Which of 9 crystals that contain aluminium has a minimum direct gap of 4.043 eV, within a tolerance of 0.070 eV? To answer this, the minimum direct gap of individual candidates is calculated in turn with PBEsol in the unnamed code. Previous calculations have established the formation energy of each candidate. The table below presents these values.

```
candidate        structure  formation energy (eV/atom)
Al2Ga3InAs4P2           P1                       -0.35
Al5As2P3              Imm2                       -0.52
AlIn2Sb3              Imm2                       -0.09
AlGa2In2P5             R3m                       -0.33
AlN            zinc blende                       -1.45
Sc2AlBN4                Cm                       -1.24
Al3Ga2AsP4             R3m                       -0.48
Al2In3P5             I-4m2                       -0.34
AlInBP3                 Cm                       -0.23
```

The choice of candidates draws on earlier results for crystals that contain aluminium, which indicate that a higher formation energy mostly goes together with a smaller minimum direct gap.

1. For Al3Ga2AsP4, the first crystal considered, the minimum direct gap comes out as 1.542 eV.
2. Since the result falls short of the target, the next candidate is chosen with a lower formation energy. This is Sc2AlBN4, with a formation energy of -1.24 eV/atom, and its calculation yields 2.410 eV.
3. This value is too low, so a crystal with a lower formation energy is considered next: AlN, whose formation energy is -1.45 eV/atom. It gives 4.059 eV.

This crystal is therefore the one that was sought, and the search ends after three runs.